The task is to pick, from 10 crystals that contain oxygen, one with an elastic constant C13 of 59.84 GPa, allowing 4.00 GPa either way. The elastic constant C13 of each candidate is calculated with PET-OMAD-S in UPET 0.3.1, one at a time.

We begin with what earlier calculations tell us: the volume per atom of every candidate, shown in the table below.

| candidate | volume per atom (Å³) |
|---|---|
| NaTlO2 (R-3m) | 13.526 |
| KSbO3 (R-3) | 15.473 |
| CsO2 (I4/mmm) | 22.125 |
| RbO2 (I4/mmm) | 18.860 |
| MoTe3O12 (R-3) | 12.794 |
| NaInO2 (R-3m) | 12.476 |
| ZrGeO4 (I4_1/a) | 10.388 |
| ZnSiO3 (R-3) | 9.009 |
| In2O3 (R-3c) | 12.784 |
| SnSiO4 (I-4) | 17.803 |

Among crystals that contain oxygen, earlier results show that the elastic constant C13 is mostly lower when the volume per atom is larger. This guided which candidate we tried. First we calculate ZrGeO4, which gives 133.00 GPa. That is too high. The next candidate should have a larger volume per atom, so we choose SnSiO4, with 17.803 Å³, and obtain 15.79 GPa. The last two results define a straight line, which meets the target at a volume per atom of about 15.016 Å³. Of the remaining candidates, KSbO3 with 15.473 Å³ is nearest to this, and it gives 26.16 GPa. This is too low, so we next take a crystal with a smaller volume per atom: NaInO2, whose volume per atom is 12.476 Å³. It gives 39.53 GPa. After four runs, the search ends without a match. The results so far and the rule that guided the search indicate that the crystal we want should have a volume per atom between 10.388 Å³ and 12.476 Å³. None of the candidates left untried falls in that range, however. The closest result came from NaInO2, at 39.53 GPa.